## Crystals that contain nitrogen: locating a crystal with a prescribed density of states near the Fermi level

Among 8 crystals that contain nitrogen, the aim was to find one with a density of states near the Fermi level of 0.121 states/eV per atom within 0.009 states/eV per atom. The density of states near the Fermi level was calculated for one candidate at a time with HISS+SOC in the unnamed plane-wave code. These calculations were performed on structures previously relaxed with r2SCAN.

The following table gives the mean atomic mass of each candidate, which was available beforehand.

| candidate | structure | mean atomic mass (u) |
|---|---|---|
| Ta2WN3 | Amm2 | 98.0 |
| TiTa2N3 | Amm2 | 75.3 |
| NbN | NiAs type | 53.5 |
| Ti3VAl2N2 | P3m1 | 34.6 |
| Ti3Al2RuN2 | P3m1 | 40.8 |
| Ti3TaAl2N2 | P3m1 | 50.8 |
| Ta2VN3 | Amm2 | 75.8 |
| Ti3NbAl2N2 | P3m1 | 39.8 |

The choice was guided by earlier results for crystals that contain nitrogen, in which a higher mean atomic mass mostly went with a lower density of states near the Fermi level. The initial candidate, Ti3TaAl2N2, gave a density of states near the Fermi level of 0.297 states/eV per atom. Since the value exceeded the target, the next candidate had a higher mean atomic mass. This was Ta2VN3 (75.8 u), which gave 0.029 states/eV per atom. As the last result was too low, the search moved to a lower mean atomic mass and took NbN (53.5 u), giving 0.123 states/eV per atom. This matched the target of 0.121 states/eV per atom within the tolerance, so this crystal was the one being looked for.